At what biaxial strain in the (001) plane does the in-plane stress of ZrO2 (P4_2/nmc) come to 5.346 GPa, within 1.000 GPa? To find out, calculations were run with MACE-MPA-0 in MACE 0.3.16. Calculations are available only at the settings -2, -1, +1 and +2 %.

At +2 %, the first calculation yields 9.553 GPa.

The value so far is too high. Since more stretching needs more tensile stress, the next run used -1 %, which gave -5.105 GPa.

From the last two runs, a linear estimate puts the target at roughly +1.1 %. At +1 %, the nearest setting available, the result is 4.880 GPa.

The result falls within the tolerance, which ends the search after three runs.